Calculations with PET-OMat-S in UPET were run for Al2Ga3InN6 (Cm) to find the biaxial strain in the (010) plane giving a density of 5.546 g/cm³, within 0.020 g/cm³. Calculations were possible only at -3, -1.5, 0, +1.5 and +3 %, so the search was restricted to these settings.

At 0 %, the first calculation gave 5.327 g/cm³.

So far the value had been too low. It is established that stretching a crystal usually lowers its density, so -3 % was chosen for the next run, and it gave 5.542 g/cm³.

The value fell within the tolerance around the target of 5.546 g/cm³, which ended the search.